## Which of the crystals of four elements has the wanted mean nearest-neighbour distance?

The task is to find, among 16 crystals of four elements, a crystal whose mean nearest-neighbour distance is 2.1715 Å. A deviation of 0.0300 Å is allowed. The calculations use PET-MAD-S 1.6 in UPET, one crystal after another.

The mean atomic mass of each candidate is already known. It is listed below.

| candidate | structure | mean atomic mass (u) |
|---|---|---|
| Ga6In2As5N3 | Pm | 67 |
| TaNb2GeO8 | Pmm2 | 47 |
| CdSnTeSe | P3m1 | 109 |
| ScPb2PS6 | Fm-3m | 68 |
| Ga4Sb2AsP | Pm | 79 |
| SrCu4CS | P-6m2 | 55 |
| Al2CuSiN4 | P-6m2 | 25 |
| Cd2PbTe2Se | Cm | 128 |
| TiCo2Mo2Si3 | Cmcm | 55 |
| Cd3PbSeS3 | P3m1 | 90 |
| AlIn3P2N2 | Ima2 | 58 |
| MgZn3Te2Se2 | P3m1 | 79 |
| Ba2SrTi3O9 | Cmmm | 43 |
| MgTiNi2Bi2 | R3m | 101 |
| GaIn2B3Sb6 | P3m1 | 89 |
| Tl2Ag2AsCl | Pmn2_1 | 122 |

Among crystals of four elements, a higher mean atomic mass mostly goes with a larger mean nearest-neighbour distance. This is known from earlier results, and it guides our choice. Start with Al2CuSiN4. Its mean nearest-neighbour distance is 1.8568 Å. We are too low. A crystal with a higher mean atomic mass should help. AlIn3P2N2 has 58 u and gives 2.1557 Å. This crystal is the one we were looking for.